The question is which pressure brings the elastic constant C12 of AuSn (NiAs type) to 89.19 GPa, within 0.60 GPa. It is answered by PBEsol calculations carried out with VASP 6.6.1. Runs are available at 0, 0.5, 1, 1.5 and 2 GPa and at no intermediate or further settings.

Starting at 0 GPa, the calculated value is 83.17 GPa.

The first run used a setting at one end of the available range, and the result was too low. Only settings on one side are therefore left, and 1 GPa was run next. It gave 88.89 GPa.

This is within the tolerance, so the search ends after two runs.